The target is a band gap of 3.292 eV, within 0.100 eV. The candidates are 9 crystals of space group R32. One candidate at a time is calculated with PBEsol in Quantum ESPRESSO 7.5. Earlier calculations provide the mean nearest-neighbour distance for all candidates. The table gives them.

```
candidate      mean nearest-neighbour distance (Å)
Nb3Al2Mo3                                     2.58
SrTiGa2O6                                     1.92
SrTiIn2O6                                     2.00
Mo3P2C                                        2.33
KLiBi2O6                                      2.16
Ca6Ti2CoNiO12                                 2.06
SrTiAl2O6                                     1.90
ZrCdO3                                        2.12
LiP2HO6                                       1.64
```

The choice of candidate follows a rule for crystals of space group R32. In earlier results, a larger mean nearest-neighbour distance mostly came with a smaller band gap.

1. The search starts with KLiBi2O6. The result is 0.242 eV.
2. A result that is too low calls for a smaller mean nearest-neighbour distance. The candidate SrTiAl2O6 has 1.90 Å. It yields 1.965 eV.
3. The last two results, joined by a straight line, suggest a mean nearest-neighbour distance of about 1.70 Å. Among those left, LiP2HO6 (1.64 Å) is closest, and it gives 3.318 eV.

With this result the search is complete after three runs. This crystal is the answer.